# Maximum zone-centre vibration frequency of AlCuO2 (R-3m) as a function of share of Al replaced by La

The share of Al replaced by La is varied until the calculated maximum zone-centre vibration frequency of AlCuO2 (R-3m) comes within 2 cm⁻¹ of 753 cm⁻¹. All runs use PBEsol in VASP. Calculations can be carried out only at the following settings: 0, 33.3, 66.7 and 100 %.

Starting at 66.7 %, the calculation gives 689 cm⁻¹.

The value lies below the target. To establish the direction, a second run is made at 0 %, with the result 754 cm⁻¹. This result lies within the tolerance, and the search ended.